The search concerns which of 10 crystals that contain titanium has an elastic constant C11 of 171.42 GPa to within 20.00 GPa. Candidates are evaluated one by one using PET-OMAD-S in UPET. Values of the formation energy from earlier calculations are given below for all candidates.

| candidate | structure | formation energy (eV/atom) |
|---|---|---|
| MgTi3B8 | P6/mmm | -0.8632 |
| Ti2NCl | P-6m2 | -1.2809 |
| TiZnCu2S4 | I-42m | -0.7694 |
| Ti3AlN4 | P3m1 | -1.4789 |
| Ti3Ta2 | P3m1 | 0.0971 |
| TiCdP2 | R3m | -0.2283 |
| TiC | rock salt | -0.9282 |
| HfTi3N4 | Pm-3m | -1.9313 |
| Ti6ZnSn | P-6m2 | -0.2148 |
| TiMoSi2 | P-6m2 | -0.4337 |

The choice of candidates is guided by earlier results for crystals that contain titanium, in which those with a higher formation energy mostly show a lower elastic constant C11. Calculation of the first candidate, TiCdP2, gives 95.71 GPa. A lower formation energy is sought next because the value is too low, and TiMoSi2, with a formation energy of -0.4337 eV/atom, gives 180.66 GPa. With this value, the target of 171.42 GPa is reached, and this crystal was taken as the answer after two runs.